For MgPbS2 (P3m1), the question is which pressure brings the lattice parameter a to 3.945 Å, within 0.010 Å. This is answered by calculations with optB86b-vdW in VASP. Runs are limited to 0, 2, 4 and 8 GPa, and no intermediate settings are available.

A first calculation is made at 8 GPa and gives 3.822 Å.

So far the value is too low. It is known that pressure usually shortens the lattice parameters. The search therefore moves to 2 GPa, which gives 4.009 Å.

Drawing a straight line through the two most recent points gives about 4.1 GPa for the target. The closest setting we can use is 4 GPa, and it yields 3.942 Å.

This value, 3.942 Å at 4 GPa, meets the target of 3.945 Å, so three runs were sufficient.